### Picking a crystal by effective electron mass among crystals that contain gallium

The question is which of 13 crystals that contain gallium has an effective electron mass of 0.58 mₑ, within 0.02 mₑ. I calculated the effective electron mass with PBE in Quantum ESPRESSO, one candidate at a time.

These are the minimum direct gap values from earlier calculations, one per candidate:

| candidate | minimum direct gap (eV) |
|---|---|
| LuAlGaInO6 (Cm) | 2.33 |
| YSc2GaN4 (I-4m2) | 0.69 |
| GaP (wurtzite) | 1.29 |
| Al2GaSbAs2 (I-4m2) | 0.76 |
| AlGaO3 (R3c) | 3.74 |
| BaNaGaF6 (P312) | 6.05 |
| Al7GaN8 (P3m1) | 3.37 |
| GaAlSb2 (Pmc2_1) | 0.35 |
| AlGa4As5 (R3m) | 0.36 |
| Al2Ga3N5 (I-4m2) | 2.31 |
| Sc3Al3Ga2N8 (P3m1) | 2.62 |
| ScGaO3 (cubic perovskite) | 2.08 |
| Al4GaInN6 (Cm) | 2.35 |

What helps here is that, in earlier results for crystals that contain gallium, a larger minimum direct gap has mostly come with a larger effective electron mass. So the minimum direct gap can guide which one to check.

Starting with Al7GaN8, the calculated effective electron mass is 0.31 mₑ.

The value falls short, so the search moves to a larger minimum direct gap. BaNaGaF6, with 6.05 eV, comes out at 0.58 mₑ.

It's within the tolerance, so this is the one. Total: two runs.